## The pressure at which GeSnTeS (P4/mmm) attains a specified density

For GeSnTeS (P4/mmm), the question is which pressure yields a density of 5.82 g/cm³, within 0.01 g/cm³. The answer is sought through rev-vdW-DF2 calculations performed with Quantum ESPRESSO 7.5. The runs were restricted to 0, 1, 2 and 3 GPa, and no other settings can be evaluated.

At 1 GPa, the initial calculation yields 5.72 g/cm³. At this stage the result is too low. It is known that pressure raises the density. The search therefore moves to 3 GPa, where the value is 5.92 g/cm³. The straight line through the previous two results meets the target at about 2.0 GPa. Taking the nearest available setting, 2 GPa, the value obtained is 5.82 g/cm³. With this result inside the tolerance, the search stops.